The question is at which biaxial strain in the (10-10) plane the volume per atom of In2PN (P3m1) reaches 21.234 Å³, within 0.030 Å³. Calculations with PET-OMat-S in UPET answer it. Calculations can be performed at -0.8, 0, +0.8 and +1.6 % and at no other setting.

A first run at 0 % gives 21.030 Å³.

Status: the value is too low. Known relation: stretching a crystal usually gives it more volume. Next setting: +1.6 %. Result: 21.419 Å³.

By a straight line through the last two points, the target lies near +0.84 %. +0.8 % is the nearest setting available. It yields 21.220 Å³.

The target of 21.234 Å³ is met within the tolerance. The search stops here.

All runs from this protocol are collected in the following table. They appear in the order of execution.

```json
[
  {"strain (%)": 0, "volume per atom (Å³)": 21.030},
  {"strain (%)": 1.6, "volume per atom (Å³)": 21.419},
  {"strain (%)": 0.8, "volume per atom (Å³)": 21.220}
]
```